Calculations with PBE in the unnamed code are used to find at which biaxial strain in the (001) plane the strain normal to the plane of ZrNbCrN3 (I4mm) comes to 0.4 %, within 0.1 %. The available settings are -1, -0.5, +0.5 and +1 %. No other settings can be run.

A first calculation at +1 % yields −0.6 %.

The last result is too low, and a crystal that is stretched in a plane usually gets thinner across it. The next setting is −0.5 %. It yields 0.4 %. The result meets the target of 0.4 % within the tolerance. The search ends after two runs.